Selection of a crystal by mean nearest-neighbour distance from crystals that contain copper

Which of 14 crystals that contain copper has a mean nearest-neighbour distance of 2.729 Å, within 0.020 Å? We calculated the mean nearest-neighbour distance with PBEsol in VASP, one candidate at a time. Below, each candidate is listed together with its known mean atomic mass.

```
candidate      structure  mean atomic mass (u)
ScAlCu2O4          P-6m2                 32.88
Na3CuI4            P-43m                 80.01
CuSnSb            Pmn2_1                101.34
MgCu2SeS2          I-4m2                 49.08
NiCuAgSn            Pmmm                 87.20
LaCuS2            P2_1/c                 66.64
Cu2PSe              R-3m                 59.26
Cu4TeSeS2           P3m1                 65.61
CuAgSn2             P3m1                102.21
CuIr3         Cu3Au type                160.05
Al3Cu2Ir          P4/mmm                 66.71
Al4NiCu2Pt        P4/mmm                 61.10
Al2Cu       antifluorite                 39.17
Al5NiCuRu3            Pm                 56.04
```

The choice of candidates was guided by earlier results for crystals that contain copper, in which a higher mean atomic mass mostly goes with a larger mean nearest-neighbour distance. The calculation for NiCuAgSn, taken first, gives 2.653 Å. As the result falls short of the target, we turned to a crystal with a higher mean atomic mass, namely CuSnSb (101.34 u), which yields 2.571 Å. The result for CuSnSb runs counter to the rule of thumb, and the mean atomic mass therefore cannot be the only consideration. Since the result is too low, CuAgSn2, whose mean atomic mass is higher at 102.21 u, was calculated next, giving 2.734 Å. This agrees with the target of 2.729 Å within the tolerance, so this crystal is the one sought, identified after three runs.